**Screening crystals of space group P3m1 for a chosen minimum direct gap**

Out of 8 crystals of space group P3m1, we wanted the one whose minimum direct gap is 1.824 eV, give or take 0.070 eV. Each candidate was calculated in turn with PBE, using Elk. The structures were not relaxed with the same method. That step had been done with LDA beforehand.

What we did know from the start is the mean atomic mass of each crystal:

\begin{tabular}{lr}
\hline
candidate & mean atomic mass (u) \\
\hline
ZnCdSeS & 72.2 \\
Zn4SeS3 & 54.6 \\
AlGaSbAs & 73.3 \\
Al6SbAs5 & 54.9 \\
Al6As5P & 47.3 \\
GaAlP2 & 39.7 \\
Al3As2P & 43.6 \\
In3AsP2 & 80.2 \\
\hline
\end{tabular}

Among crystals of space group P3m1, a higher mean atomic mass has mostly gone with a smaller minimum direct gap in earlier results. I used that to guide the choice.

The first candidate is Al6As5P, and its minimum direct gap comes out at 2.108 eV. Too high, so the next choice is a crystal whose mean atomic mass is higher. That is Zn4SeS3, at 54.6 u, and it comes out at 1.832 eV. That is close enough to 1.824 eV, so the search stops with this crystal.